# Screening crystals of space group R3m by maximum zone-centre phonon frequency without LO shift

The goal is a maximum zone-centre phonon frequency without LO shift of 171.8 cm⁻¹, within 20.0 cm⁻¹. The candidates are 16 crystals of space group R3m. We calculate them one after the other with PET-OMat-S, using UPET. Earlier calculations provide one more number per candidate, the volume per atom. See the table.

```
candidate	volume per atom (Å³)
Ga5AsN4	13.648
Al2NiCu4Ag	12.966
Y4GaN5	17.126
GaIn6As6P	28.399
CdFe3Sn	15.997
Si4C	16.059
Sc2GaIn2N5	11.790
ZnCd3Te3Se	32.987
In4AuSb5	35.040
Ga7Sb6N	27.502
Si11GeC2	17.585
GaIn7Sb7As	34.890
GaB3As2N2	11.488
TaWMoC2	12.147
NbInCS	17.836
BaZrPI	29.641
```

This rule holds for crystals of space group R3m in earlier results: if the volume per atom is larger, the maximum zone-centre phonon frequency without LO shift is mostly lower. It guides the search. The search begins with TaWMoC2, which gives 637.1 cm⁻¹. This is too high. So we pick a crystal with a larger volume per atom: BaZrPI, with 29.641 Å³. It gives 306.4 cm⁻¹. The result is too high, so we go to a larger volume per atom. The next candidate is In4AuSb5 (volume per atom 35.040 Å³). We get 163.6 cm⁻¹. This value is close enough to 171.8 cm⁻¹. We have found our crystal.